This workflow searches 11 crystals of space group Cm that contain sulfur for a formation energy of -0.754 eV/atom, accepting results within 0.060 eV/atom. Each candidate is calculated in turn with PBEsol in VASP 6.6.1. Each candidate's volume per atom has already been calculated. The values are summarised in the table below.

| candidate | volume per atom (Å³) |
|---|---|
| Hg4TeS3 | 27.583 |
| Sb4Te3Se2S | 28.027 |
| Cd3SeS2 | 25.907 |
| Sn4Se3S5 | 24.372 |
| Li4Sn2SO5 | 13.283 |
| ZnHg3Te2SeS | 28.944 |
| BaAg2GeSeS3 | 23.505 |
| Cd5SnSeS5 | 25.516 |
| Mg5SeS4 | 23.205 |
| Mg2GeS2O2 | 15.127 |
| Bi2Sb2Te3S3 | 28.799 |

In earlier results for crystals of space group Cm that contain sulfur, crystals whose volume per atom is larger mostly have a formation energy that is higher as well. This trend steers the search. We begin with Sb4Te3Se2S, which gives 0.025 eV/atom. Since the value is too high, Mg5SeS4 is tried next because of its smaller volume per atom of 23.205 Å³. Its result is -1.370 eV/atom. Drawing a straight line through the two most recent results points to a volume per atom near 25.334 Å³. We therefore try Cd5SnSeS5 (25.516 Å³) and obtain -0.532 eV/atom. Linear estimate for the volume per atom at the target: about 24.904 Å³. Nearest remaining candidate: Sn4Se3S5, at 24.372 Å³, giving -0.394 eV/atom. Against the rule of thumb, Sn4Se3S5 takes the value further from the target. Clearly the volume per atom is not all that matters, and the search goes on. As the value exceeds the target, a crystal with a smaller volume per atom is chosen next. This is BaAg2GeSeS3, at 23.505 Å³, and the result is -0.771 eV/atom. As this falls within the tolerance, the search ends with this crystal after five runs.